At which thickness of a film with (001) faces does the minimum direct gap of YSc2N3 (Cmcm) reach 0.53 eV, within 0.03 eV? We answered this with calculations using r2SCAN in the unnamed code. The available runs are restricted to 4.7, 7, 9.3 and 11.7 Å, and intermediate settings were not computed.

At 9.3 Å, the starting point, the result is 0.63 eV.

As the result is too high and the direction is not yet known, a second run at 4.7 Å followed, giving 1.05 eV.

Moving the wrong way, the result called for a run on the other side, at 11.7 Å, which yields 0.54 eV.

This lies within the tolerance around the target of 0.53 eV, so the search ends after three runs.

The table below lists all runs described above, in the order in which they were made.

\begin{tabular}{lr}
\hline
thickness (Å) & minimum direct gap (eV) \\
\hline
9.3 & 0.63 \\
4.7 & 1.05 \\
11.7 & 0.54 \\
\hline
\end{tabular}